### Minimum direct gap of crystals that contain sulfur: search for a target value

Among 11 crystals that contain sulfur, one with a minimum direct gap of 4.845 eV, to within 0.200 eV, is sought. Each candidate is calculated in turn with GLLB-SC in GPAW 26.7.0. Before these calculations, all structures had been relaxed with r2SCAN.

For each candidate, the mean atomic mass is known in advance:

| candidate | mean atomic mass (u) |
|---|---|
| Zn4CdSe4S (Imm2) | 72.2 |
| CdCu2GeS4 (Pmn2_1) | 55.0 |
| Cd5HgSeS5 (Cm) | 83.5 |
| SrCaS2 (P4/mmm) | 48.0 |
| Mg2SeS (I-42d) | 39.9 |
| Ge2As2Te3S2 (Cm) | 82.4 |
| ZnAlGaS4 (I-4) | 41.5 |
| CdHg5S6 (P1) | 109.0 |
| CaS (rock salt) | 36.1 |
| Zn5SeS4 (Cm) | 53.4 |
| Zn3Cd3TeS5 (P3m1) | 68.4 |

For crystals that contain sulfur, earlier results link the mean atomic mass to the minimum direct gap: where the mean atomic mass is higher, the minimum direct gap is mostly smaller. The choice of candidates follows this. First, Mg2SeS is calculated: 5.547 eV. With the value too high, the next candidate is SrCaS2, with a higher mean atomic mass (48.0 u). It yields 4.850 eV. The search ends with this crystal, which meets the target of 4.845 eV after two runs.